The question addressed is at which biaxial strain in the (100) plane the mean nearest-neighbour distance of WSeS (Cm) reaches 2.445 Å, within 0.001 Å. This is answered by PBE+D3(BJ) calculations in VASP 6.6.1. The choice of setting is confined to -1.6, -0.8, 0, +0.8 and +1.6 %, as runs cannot be performed anywhere else.

A first run was made at 0 %, giving 2.450 Å.

It is known that stretching a crystal usually moves its atoms apart. As the current value is too high, −1.6 % is chosen for the next run, and a value of 2.441 Å is obtained.

According to a straight line through the last two points, the target lies at about −0.89 %. A run at the nearest setting, −0.8 %, yielded 2.445 Å.

This agrees with the target of 2.445 Å within the tolerance. The search is therefore completed, after three runs.